# Mg2ZnO3 (I4/mmm): finding the biaxial strain in the (001) plane that gives the wanted volume per atom

Goal for Mg2ZnO3 (I4/mmm): find the biaxial strain in the (001) plane that gives a volume per atom of 9.40 Å³, to within 0.01 Å³. Runs are done in VASP 6.6.1 at the PBEsol level. We can set up runs at -0.75, 0, +0.75 and +1.5 % and at no other setting.

First run at 0 %: 9.48 Å³. Current value too high. As stretching a crystal usually gives it more volume, -0.75 % is the setting to try now. It gives 9.40 Å³. This meets the target of 9.40 Å³. Search ends.